The question is which of 11 crystals that contain oxygen has a density of 4.094 g/cm³, within 0.200 g/cm³. I calculate the density with PBE in the unnamed code, one candidate at a time.

The mean atomic mass is known for all candidates, as listed below.

```
candidate          mean atomic mass (u)
K2PtO2 (P-3m1)                    61.05
ZrO (P-62m)                       53.61
BiSb2O2 (P4/mmm)                  96.90
Zn2BeS2O (P4/mmm)                 36.65
Na2Al2O (P4/mmm)                  23.19
AsO (Pbcm)                        45.46
TaAl3O (P6/mmm)                   55.58
HgO (zinc blende)                108.29
CdSn2O3 (P6/mmm)                  66.30
MgBe2SO2 (P4/mmm)                 17.73
ZrTi3O8 (P-4m2)                   30.23
```

For crystals that contain oxygen, earlier results show the mean atomic mass and the density mostly rising together. I use this to pick the next candidate.

The first candidate is MgBe2SO2, with a density of 2.253 g/cm³.

Since the result lies below the target, I pick AsO, whose mean atomic mass is higher at 45.46 u. It gives 4.049 g/cm³.

It falls within the tolerance, so this crystal is the one, found after two runs.